This section looks for the biaxial strain in the (001) plane at which the band gap of AlGa2N3 (Imm2) is 2.432 eV, within 0.005 eV. All runs use PBE+D3(BJ) in CP2K 2026.2. All calculations start from structures relaxed with PBEsol. Calculations can be carried out only at the following settings: 0, +0.5, +1 and +1.5 %.

A first run at 0 % yields 2.457 eV. With the first run at the end of the available range and its result too high, all remaining candidates lie on one side. +0.5 % is tried next and gives 2.441 eV.

Next, a linear estimate through the last two runs gives about +0.78 %, so the run is made at +1 %, the nearest available. It gives 2.418 eV. Since +0.5 % and +1 % are adjacent settings whose results enclose the target of 2.432 eV, no further setting can be tried, and neither result is within the tolerance. The closest value is 2.441 eV, from +0.5 %. By linear interpolation, the target would be reached at about +0.70 %.